### A search over strain along [100] under uniaxial stress for a chosen transverse strain of CaHfNi4Si4 (C2/m)

This search concerned the strain along [100] under uniaxial stress needed for CaHfNi4Si4 (C2/m) to reach a transverse strain of -0.4 %, within 0.1 %. The transverse strain was calculated with PBEsol, using VASP. Runs were possible at -2, -1, +1 and +2 % and at no intermediate or further settings.

At +2 %, the first run gave -0.7 %. The value so far was too low. Since a crystal that is stretched in one direction usually shrinks across it, the next run used -1 %, which gave 0.4 %. A straight line through the last two runs reached the target at about +1.2 %. The nearest available setting was +1 %, which gave -0.4 %. That value was close enough to -0.4 %, and no further runs were made. In total the search took three runs.

All runs described above are listed below in the order in which they were carried out.

| strain (%) | transverse strain (%) |
|---|---|
| 2 | -0.7 |
| -1 | 0.4 |
| 1 | -0.4 |